# Locating a wanted formation energy among crystals of space group P6_3/mmc

The formation energy of 11 crystals of space group P6_3/mmc is calculated one by one with mBEEF in VASP 6.6.1 until one comes within 0.03 eV/atom of -0.62 eV/atom. Earlier calculations give the following volume per atom for each of the candidates.

| candidate | volume per atom (Å³) |
|---|---|
| AlAuS2 | 19.388 |
| Ta2Al3Rh | 14.929 |
| OsB2 | 8.841 |
| LiAlS2 | 19.222 |
| RuB2 | 8.731 |
| AlAgS2 | 19.755 |
| AlCuS2 | 18.666 |
| Cu3Au | 12.748 |
| Ta2Al3Ni | 14.309 |
| Ta2Al3Ir | 14.937 |
| Cu3Pd | 12.266 |

Since earlier results for crystals of space group P6_3/mmc show that those with a larger volume per atom mostly have a lower formation energy, the volume per atom of each candidate offered a guide to where its formation energy would lie.

The first result is that of LiAlS2: -1.21 eV/atom. This is below the target, and Cu3Au is chosen next for its smaller volume per atom of 12.748 Å³. It yields -0.07 eV/atom. The last two results, joined by a straight line, point to a volume per atom of about 15.871 Å³. Running Ta2Al3Ir (14.937 Å³), the nearest remaining, gives -0.62 eV/atom. The search ends here, as this crystal is the one that was looked for.